We want to find the share of S replaced by Se at which CdS (zinc blende) has a lattice parameter a of 6.09 Å, allowing 0.01 Å either way. Each run is a calculation with PBEsol in Quantum ESPRESSO. Runs are available at 0, 25, 50, 75 and 100 % and at no other settings.

We start at 50 % and get 5.96 Å. That is too low. With one run we cannot yet tell which way to go, so we try 75 % next and get 6.03 Å. Drawing a straight line through the last two results, we expect the target near 96 %. We run at 100 %, the closest setting we can use, and get 6.09 Å. That is within the tolerance, and no further runs are needed.

The table below lists every run described above, in the order in which it was made.

| share replaced (%) | a (Å) |
|---|---|
| 50 | 5.96 |
| 75 | 6.03 |
| 100 | 6.09 |